### Reaching a wanted mean nearest-neighbour distance in CrB2 (P6/mmm) by adjusting the biaxial strain in the (0001) plane

Our aim is to find the biaxial strain in the (0001) plane at which CrB2 (P6/mmm) has a mean nearest-neighbour distance of 1.904 Å, within 0.003 Å. To this end we carry out a series of PBEsol calculations in GPAW 26.7.0. The calculations, however, can be carried out only at -1.5, 0, +1.5 and +3 %, so any answer has to come from among these settings.

The first run, at 0 %, gives 1.887 Å.

We know that stretching a crystal usually moves its atoms apart. With the current value too low, this points us toward +1.5 %, and the run there gives 1.902 Å.

Since this is within the tolerance of the target, the search ends at this point.